The goal is a crystal with a Young's modulus of 384 GPa, within 6 GPa, from a pool of 10 crystals that contain molybdenum. Calculations with PBEsol, run in the unnamed plane-wave code, check the candidates one by one.

Earlier calculations supply one number per candidate, the mean nearest-neighbour distance:

```
candidate	structure	mean nearest-neighbour distance (Å)
MoAs	NiAs type	2.5369
Mo2SiC	Pmm2	2.2687
VMoSiGe3	Cm	2.6119
Al2RhMo	P4/mmm	2.6349
Nb2RuMo	P4/mmm	2.7377
HfMoN2	P312	2.2040
NiMo3	Cu3Au type	2.7071
Ti2MoN3	I4/mmm	2.0973
Ta2WMoP4	Pmm2	2.4712
TiAl5WMo	P4/mmm	2.7429
```

A pattern from earlier results for crystals that contain molybdenum helps here: those whose mean nearest-neighbour distance is larger mostly have a Young's modulus that is lower.

The search starts with Al2RhMo, whose Young's modulus turns out to be 254 GPa. The result lies below the target. We move to a crystal with a smaller mean nearest-neighbour distance, Mo2SiC (2.2687 Å), and get 254 GPa. Since the result is too low, the search turns to Ti2MoN3, whose mean nearest-neighbour distance is smaller at 2.0973 Å. Its result is 385 GPa. The answer is Ti2MoN3: its value of 385 GPa meets the target, found after three runs.